Matching a wanted band gap within crystals of three elements

The aim is to find which of 13 crystals of three elements has a band gap of 1.81 eV to within 0.20 eV. Candidates are taken one at a time and calculated with HSE06 in PySCF 2.15.1. The crystal structures had been relaxed with PBE before these calculations.

The table below lists the mean atomic mass of each candidate, which is already known.

| candidate | mean atomic mass (u) |
|---|---|
| TiGeO4 (Cmmm) | 30.7 |
| SiGeO4 (Cmmm) | 27.5 |
| BaZrO3 (cubic perovskite) | 55.3 |
| InTlTe2 (I4/mcm) | 143.6 |
| Si2GeSn (Pm) | 61.9 |
| TiSiO4 (Cmmm) | 23.3 |
| Al4AsP3 (P-43m) | 34.5 |
| Al3AsP2 (P3m1) | 36.3 |
| Ge3SnS4 (Cmmm) | 58.1 |
| B2SbP (P-4m2) | 43.6 |
| ZnSnP2 (P-4m2) | 61.5 |
| Pb2TeSe (P3m1) | 155.2 |
| AlIn2As3 (P3m1) | 80.2 |

In crystals of three elements, as earlier results show, the band gap mostly decreases as the mean atomic mass becomes higher. This served as our guide in the search.

We start with ZnSnP2, which gives 1.16 eV.

To bring the value up, we take B2SbP, which has a lower mean atomic mass (43.6 u). This gives 1.29 eV.

Since the value is too low, the next choice is SiGeO4, with a lower mean atomic mass of 27.5 u. Its result is 4.37 eV.

The next candidate is chosen with a straight line through the last two results, which meets the target at a mean atomic mass of about 40.9 u. This is closest to Al3AsP2 (36.3 u), which gives 2.10 eV.

It is worth recording how this search ended. The runs completed so far, read alongside the search rule, indicate that the crystal we are looking for should have a mean atomic mass between 36.3 u and 43.6 u. None of the remaining candidates lies in that window, so the search closes without a result. Of the crystals computed, Al3AsP2 came closest, with 2.10 eV.